Goal: pick, from 14 crystals that contain lanthanum, a crystal with a formation energy of -3.345 eV/atom within 0.100 eV/atom. The formation energy comes from r2SCAN runs in VASP, one candidate at a time.

For each candidate, the mean nearest-neighbour distance is known from earlier calculations and appears in the following table.

| candidate | structure | mean nearest-neighbour distance (Å) |
|---|---|---|
| CsLaSi2O6 | P4/mmm | 2.029 |
| La2LuInO6 | R3 | 2.225 |
| NaLaZr2O6 | I-42m | 2.182 |
| RbLaV2O6 | Fm-3m | 2.088 |
| La2ScAlSe6 | P4/mmm | 2.672 |
| La4Si3O12 | R-3m | 1.912 |
| La2AsN | Imma | 2.819 |
| La5Pb3 | P6_3/mcm | 3.333 |
| La3Pt3Bi4 | I-43d | 2.942 |
| La2O3 | R-3c | 2.398 |
| LaYAu2O4 | P-6m2 | 2.100 |
| La4BiSbO4 | P4/nmm | 2.628 |
| LaCuO3 | cubic perovskite | 2.081 |
| LaRhSn3 | I4mm | 2.746 |

For crystals that contain lanthanum, earlier results link a larger mean nearest-neighbour distance to a higher formation energy in most cases, and the search follows this trend. The first calculation, for La4BiSbO4, returns a formation energy of -2.988 eV/atom. The result exceeds the target. We move to a smaller mean nearest-neighbour distance and take La2LuInO6 (2.225 Å), which yields -3.247 eV/atom. This crystal fits the target of -3.345 eV/atom, and the search stops here.